Search over share of Ti replaced by Nb for a given formation energy of Ti3Al5Co4 (Pm)

The question is which share of Ti replaced by Nb brings the formation energy of Ti3Al5Co4 (Pm) to −0.47 eV/atom, with a tolerance of 0.01 eV/atom. It is answered with SevenNet-0 calculations in SevenNet 0.13.0. Only the following settings can be computed: 0, 33.3, 66.7 and 100 %.

Starting at 100 %, the result is −0.35 eV/atom. The first run used the setting at one end of the range. Its value was too high. Only settings on one side are left, so 66.7 % is next. It gives −0.39 eV/atom.

From a straight line through the two latest points, the target lies at about 0 %. At 0 %, the nearest setting, the result is −0.47 eV/atom. This run is within the tolerance. No further settings are tried.